Calculations with HSE06@PBE in GPAW 26.7.0, done one candidate at a time, were used to find which of 10 crystals of space group Pbam has a band gap of 2.474 eV, within 0.200 eV. All calculations use structures relaxed previously with r2SCAN.

Candidates with their known mean atomic mass:

| candidate | mean atomic mass (u) |
|---|---|
| Ta2O5 | 63.13 |
| Ca2HfO4 | 46.09 |
| Ca5Ga2As6 | 60.72 |
| Nb2O5 | 37.97 |
| Zn2SnO4 | 44.78 |
| Nb2Pd3Se8 | 87.45 |
| PbZrO3 | 69.28 |
| Ca2GeO4 | 30.97 |
| Ca2SnO4 | 37.55 |
| Ca2PbO4 | 50.19 |

The choice is guided by earlier results for crystals of space group Pbam, where a higher mean atomic mass mostly came with a smaller band gap.

Starting with Ta2O5, the band gap comes out as 4.864 eV. The result is too high. Nb2Pd3Se8, whose mean atomic mass is 87.45 u and so higher, gives 1.046 eV. Too low, so next a crystal with a lower mean atomic mass: PbZrO3 (69.28 u), which gives 3.839 eV. Nothing found. Going by the data collected and the rule the search follows, the window for mean atomic mass is 69.28 u to 87.45 u, and no remaining candidate sits inside it. The nearest value came from PbZrO3: 3.839 eV.